Problem: find the pressure at which the lattice parameter a of CaC2 (I4/mmm) reaches 3.5967 Å within 0.0100 Å. The lattice parameter a is calculated with r2SCAN+D3(BJ) in GPAW 26.7.0. Only the settings 0, 5, 10, 15 and 20 GPa can be computed.

Run 1: at 0 GPa, result 3.8391 Å.
The setting 5 GPa is chosen next, since the value so far is too high and pressure usually shortens the lattice parameters. The calculation at 5 GPa gives 3.7341 Å.
A straight line through the last two runs reaches the target at about 11.5 GPa. The nearest available setting is 10 GPa, which gives 3.6559 Å.
From the last two runs a linear estimate gives about 13.8 GPa, so the next run is at 15 GPa, the nearest setting to it. It returns 3.5930 Å.
The result lies within the tolerance, so the search ends here.